We want to know at which biaxial strain in the (001) plane the minimum direct gap of AlGaO3 (Cm) reaches 3.206 eV, within 0.010 eV. We answer this with PBE calculations in ABINIT. Runs are available at -0.5, 0, +0.5 and +1 % and at no other settings.

Starting at 0 %, we get a result of 3.145 eV. That is below the target. To learn which way to go we need a second point, and at +1 % the result is 2.996 eV. A straight line through the last two runs reaches the target at about -0.41 %. The nearest available setting is -0.5 %, which gives 3.211 eV. That is within the tolerance, and the search stops here, after three runs in total.